At which share of Si replaced by Sn does the lattice parameter a of Si3Ge3N8 (C2) come to 10.013 Å, within 0.008 Å? We answer this with PBEsol calculations in CP2K. We can run the calculation at 0, 33.3, 66.7 and 100 %, and at no other setting.

A run at 66.7 % comes first. It returns 9.990 Å.

This is too low. One run does not show which way to go. A second run at 100 % gives 10.028 Å.

Setting 66.7 % and setting 100 % sit next to each other. Their results enclose 10.013 Å. Neither is within the tolerance. We report 100 %, which gives 10.028 Å. The target would be reached at about 87 % by linear interpolation.